### Solution: tuning the minimum direct gap of GaInCdSe4 (I-4) through the biaxial strain in the (110) plane

Here I determine the biaxial strain in the (110) plane at which GaInCdSe4 (I-4) reaches a minimum direct gap of 0.895 eV, within 0.010 eV, by calculation with PBE in VASP. Only the following settings can be computed: -4.5, -3, -1.5 and 0 %.

At -1.5 % I obtain 1.061 eV. This is too high, and one run does not tell me which way to go, so I try 0 %. It gives 1.105 eV. Wrong direction. I switch to the other side, at -3 %, and find 0.991 eV. A straight line through the last two runs reaches the target at about -5.5 %. The nearest available setting is -4.5 %, which gives 0.891 eV. Answer: -4.5 %. The value there, 0.891 eV, meets the target after four runs.